Target: electron affinity of SnO (P4/nmm) equal to 3.853 eV, tolerance 0.070 eV. Variable: number of layers. Method: rev-vdW-DF2. Program: Quantum ESPRESSO 7.5. Runs are available only at the following settings: 1, 2, 3 and 5 layers.

Run 1, at 5 layers: 4.061 eV. First run: boundary setting, value too high. Consequently only one direction is open. The next run, with 3 layers, returns 3.872 eV. The search is terminated: the tolerance is satisfied after two runs.